At which share of Se replaced by Te does the lattice parameter c of Zn2Cd2SeS3 (P3m1) reach 13.1773 Å, within 0.0100 Å? Calculations with PBEsol in VASP 6.6.1 answer this. Only the settings 0, 33.3, 66.7 and 100 % are available for the runs, so the answer has to be one of these.

A first run is made at 33.3 %, and it gives 13.2434 Å. This is too high, and a single run does not show which way to go, so a second run is made at 100 %. It gives 13.3735 Å. The direction was wrong, so we go to the other side and run at 0 %. The result is 13.1768 Å. Since this value lies within the tolerance, no further run is needed.